# Searching among crystals that contain ruthenium for a target density

Using UPET 0.3.1 with PET-OMat-S, we calculate the density of one candidate at a time until one of the 11 crystals that contain ruthenium comes within 0.20 g/cm³ of 9.36 g/cm³. The table below lists the mean atomic mass of each candidate, which is already known.

```
candidate            mean atomic mass (u)
Cu8Ru (I4/mmm)                      67.72
Ru5Mo (Cm)                         100.22
Ru2Si (Pnma)                        76.74
NbCr2RuCN (Pm)                      54.00
CoNi3RuSi10 (Imm2)                  41.13
CuRu7 (P4/mmm)                      96.38
YRu2P2 (I4/mmm)                     70.60
Ag3Ru (Cmmm)                       106.17
TiAlRu2 (P4/mmm)                    69.25
TiTaAlRu (P4mm)                     89.22
TaRu2 (cubic Laves)                127.70
```

We can use what is known about crystals that contain ruthenium. In earlier results, those with a higher mean atomic mass mostly had a higher density, and we choose the next candidate accordingly. The search starts at CoNi3RuSi10, and the density we obtain is 5.04 g/cm³. Since we are below the target, we move to a higher mean atomic mass. The candidate is TiTaAlRu (89.22 u), and it gives 9.26 g/cm³. So this crystal fits the target within the tolerance, and we stop here.